The question addressed was at what share of Bi replaced by Y the density of BiSe (rock salt) would be 7.84 g/cm³, with a tolerance of 0.10 g/cm³. It was answered by a series of PBEsol calculations in VASP. Runs were possible only at the following settings: 0, 25, 50, 75 and 100 %.

A first calculation was carried out at 50 % and gave 7.28 g/cm³.

Being too low, the result called for a second run, since one run alone did not indicate the direction. At 75 %, the value was 6.67 g/cm³.

A linear estimate from the last two runs placed the target near 27 %. The run was made at the closest available setting, 25 %, and gave 7.87 g/cm³.

This met the target of 7.84 g/cm³ within the tolerance, and no further runs were made.